Here it is shown how the strain along [010] under uniaxial stress can be found at which the volume per atom of WMoSe4 (C2/m) equals 19.68 Å³ to within 0.01 Å³. Each run is a calculation with CHGNet 0.3.0+D3(BJ) in the chgnet package. Calculations can be run only at the following settings: -4.5, -3, -1.5 and 0 %.

The search is started at -1.5 %, where 19.78 Å³ is obtained. A value that is too high has been obtained. As stretching a crystal usually gives it more volume, the next run is made at -4.5 %. This run yields 19.68 Å³. This is within the tolerance, so the search is complete.